This search covers 14 crystals of two elements. It looks for a volume per atom of 12.474 Å³, within 0.800 Å³. Each run is a PBE calculation in the unnamed code for a single candidate.

The table lists the known mean atomic mass of each candidate.

```json
[
  {"candidate": "Na4Hg", "structure": "Pm-3m", "mean atomic mass (u)": 58.51},
  {"candidate": "As3P2", "structure": "P-3m1", "mean atomic mass (u)": 57.34},
  {"candidate": "PbSe", "structure": "P4/nmm", "mean atomic mass (u)": 143.09},
  {"candidate": "IrAs7", "structure": "P6/mmm", "mean atomic mass (u)": 89.58},
  {"candidate": "WS3", "structure": "Cu3Au type", "mean atomic mass (u)": 70.00},
  {"candidate": "BeH2", "structure": "Cmcm", "mean atomic mass (u)": 3.68},
  {"candidate": "InB2", "structure": "R-3m", "mean atomic mass (u)": 45.48},
  {"candidate": "Y2As", "structure": "antifluorite", "mean atomic mass (u)": 84.24},
  {"candidate": "Na3Te2", "structure": "R-3m", "mean atomic mass (u)": 64.83},
  {"candidate": "MoTe2", "structure": "R3m", "mean atomic mass (u)": 117.05},
  {"candidate": "CsTa2", "structure": "P6/mmm", "mean atomic mass (u)": 164.94},
  {"candidate": "SnS2", "structure": "rutile", "mean atomic mass (u)": 60.94},
  {"candidate": "Ti2B", "structure": "P6/mmm", "mean atomic mass (u)": 35.51},
  {"candidate": "MgO", "structure": "P2_1", "mean atomic mass (u)": 20.15}
]
```

For crystals of two elements, earlier results link the mean atomic mass to the volume per atom. A higher mean atomic mass mostly means a larger volume per atom. Candidates are chosen accordingly.

Na3Te2 is calculated first. It gives 31.299 Å³.

The value lies above the target. So the next candidate should have a lower mean atomic mass. BeH2 is chosen, at 3.68 u. Its result is 11.562 Å³.

The last two results define a straight line. It reaches the target near a mean atomic mass of 6.51 u. MgO is the nearest candidate left, at 20.15 u. It gives 12.187 Å³.

The tolerance is met. This crystal is the result of the search.